Which of 13 crystals that contain oxygen attains a volume per atom of 25.8 Å³, within a tolerance of 0.7 Å³? Candidates are calculated in turn, at the PBE level in VASP 6.6.1.

The following table lists the known mean atomic mass of all candidates.

| candidate | mean atomic mass (u) |
|---|---|
| Zn4O (P-43m) | 56 |
| HfSiO4 (I-42m) | 45 |
| LiTaO2 (P4/nmm) | 55 |
| In2Te2O (P1) | 100 |
| Cd2TeO (P3m1) | 92 |
| SnO2 (Pbcn) | 50 |
| SnBi5O2 (P-3m1) | 149 |
| MgHfO (P4mm) | 73 |
| LiHf2O2 (P-3m1) | 79 |
| Ga4O (I4mm) | 59 |
| HgO (P6/mmm) | 108 |
| KHf2O2 (P6/mmm) | 86 |
| BiO5 (P-43m) | 48 |

For crystals that contain oxygen, previous results indicate that the volume per atom tends to be larger when the mean atomic mass is higher. This tendency informs which candidate is tried.

We begin with BiO5, which gives 13.8 Å³.

As the result falls short of the target, the next candidate should have a higher mean atomic mass. Cd2TeO, with 92 u, yields 25.4 Å³.

This is the crystal that was sought, and the search ends after two runs.